The question addressed here is at which biaxial strain in the (001) plane the in-plane stress of ZrSi (Pnma) equals -4.44 GPa to within 0.90 GPa. Calculations with PET-OMat-S in UPET are used to answer it. The available runs are restricted to the settings -3, -1.5, +1.5 and +3 %.

The first run, at +1.5 %, gives 3.95 GPa. As the current value is too high and more stretching needs more tensile stress, the search moves to -1.5 %. The result there is -4.67 GPa. This lies within the tolerance, and the search is complete after two runs. An interpolation between the runs gives about -1.42 % for exactly -4.44 GPa.